Using SevenNet-l3i5 in SevenNet, we calculate the maximum zone-centre phonon frequency without LO shift of 11 crystals that contain selenium in sequence until one reaches 305 cm⁻¹ within 5 cm⁻¹. Known values of mean atomic mass for the candidates are as follows.

| candidate | mean atomic mass (u) |
|---|---|
| GeSeO (P2_13) | 55.87 |
| RuSe2 (Pa-3) | 86.34 |
| Mn4Hg2TeSe5 (P3m1) | 95.28 |
| TaPbSe2 (P-6m2) | 136.52 |
| Li2Pd3SeO8 (R-3m) | 38.58 |
| LaFeSe3 (cubic perovskite) | 86.33 |
| InAuSe (P4/mmm) | 130.25 |
| HfSn3Se2S6 (C2) | 73.74 |
| CdPbSeS (R3m) | 107.66 |
| Zn5Pb2SeS6 (R3m) | 72.33 |
| KNaCo4Se4 (C2/m) | 61.37 |

Prior data on crystals that contain selenium link a higher mean atomic mass with a lower maximum zone-centre phonon frequency without LO shift in most cases. This relation directs the search.

For RuSe2, the first candidate, the maximum zone-centre phonon frequency without LO shift comes out as 252 cm⁻¹. The value is too low. Next comes HfSn3Se2S6, with a lower mean atomic mass of 73.74 u, giving 299 cm⁻¹. A linear estimate from the last two results places the target near a mean atomic mass of 72.13 u. The closest remaining candidate, Zn5Pb2SeS6 at 72.33 u, yields 303 cm⁻¹. The search concludes with this crystal, which matches the target.